Finding the strain along [001] under uniaxial stress at which ZrO2 (P4_2/nmc) reaches a set band gap

Target: a band gap of 5.37 eV, within 0.02 eV, for ZrO2 (P4_2/nmc). Setting varied: strain along [001] under uniaxial stress. Method: G0W0@PBE in ABINIT 10.8.3. All calculations use structures previously relaxed with PBEsol. The accessible settings are limited to -2.4, -1.2, 0, +1.2 and +2.4 %.

A first calculation at 0 % returns 5.51 eV. One run cannot show the direction for a value above the target. A run at +2.4 % is added and gives 5.61 eV. Drawing a straight line through the last two points puts the target near -3.4 %. At -2.4 %, the nearest available setting, the value is 5.22 eV.

The results at -2.4 % and 0 % bracket the target. A run at -1.2 % gives 5.38 eV. That result meets the target of 5.37 eV within the tolerance. The search stops after four runs. Exactly 5.37 eV would follow at about -1.27 %, by interpolation between the runs.